For SnO2 (rutile), the biaxial strain in the plane normal to [001] is varied until the band gap equals 0.98 eV within 0.01 eV. All runs use LDA in the unnamed code. Runs are restricted to the settings 0, +0.6, +1.2, +1.8, +2.4 and +3 %.

The first run is made at +2.4 %. Result: 0.94 eV. Too low. Since one run does not show which way to go, +1.8 % is tried next and gives 0.99 eV. This is close enough to the target. The search was completed in two runs.